It is to be found which of 11 crystals with the fcc structure reaches a transverse speed of sound of 2.275 km/s to within 0.050 km/s. For this, CHGNet 0.3.0 calculations in the chgnet package are run on one candidate at a time. Earlier calculations provide the volume per atom of every candidate, as shown below.

```
candidate  volume per atom (Å³)
Au                         18.1
Y                          32.9
Cu                         11.8
Co                         10.8
Hf                         22.4
Al                         16.5
Rh                         14.2
Ir                         14.6
Sc                         24.7
Ru                         14.0
Ag                         18.0
```

The selection is guided by a trend seen in earlier results for crystals with the fcc structure: where the volume per atom is larger, the transverse speed of sound is mostly lower. A first calculation was made for Ru, giving 1.910 km/s. The value is too low. The search moves to a smaller volume per atom. For Co, with 10.8 Å³, the result is 2.244 km/s. The target of 2.275 km/s is met by this crystal, so the search is ended here.